Calculations with HSEsol in the unnamed plane-wave code are made for one candidate at a time, to find which of 8 crystals that contain germanium has a band gap of 1.013 eV within 0.100 eV. The crystal structures had been relaxed beforehand with rVV10. The table below gives the mean atomic mass, which is known beforehand for each candidate.

```
candidate   structure  mean atomic mass (u)
Sc2Ge2O5        P-3m1                  35.0
GeO              Cmce                  44.3
Y2Ge2Te5        P-3m1                 106.8
GeSb2Te3Se        R3m                 111.1
GeCl2       CdI2 type                  47.8
GeSb2Se4         R-3m                  90.3
GeSnTe4         P-3m1                 117.0
GeSnSe2        Pmc2_1                  87.3
```

For crystals that contain germanium, a higher mean atomic mass has mostly been found together with a smaller band gap. The next candidate is chosen on this basis. The search starts with GeSnTe4, giving 0.000 eV. This is too low, so a crystal with a lower mean atomic mass is taken next: GeSb2Se4, with 90.3 u. It gives 0.000 eV. Too low a value is obtained, so the search moves to a lower mean atomic mass. For GeCl2, with 47.8 u, the result is 3.183 eV. Since the target has been exceeded, GeSnSe2 is chosen for its higher mean atomic mass of 87.3 u, and it gives 1.071 eV. The target is met by this crystal, so no further candidates are examined.